The search concerns SnS2 (Fd-3m): which share of S replaced by O gives a shear modulus of 45.57 GPa, within 1.00 GPa? It is carried out with PBEsol in VASP. Runs can be performed at the following settings only: 0, 12.5, 50, 75 and 100 %.

The first run is made at 0 %. Result: 27.07 GPa.
An extreme setting was used first and produced a result below the target. Only one side of the range is left to search. 12.5 % gave 29.95 GPa.
The last two runs, joined by a straight line, point to about 80 %. At 75 %, the nearest available, 45.79 GPa is obtained.
This is close enough to the target. The search was completed in three runs.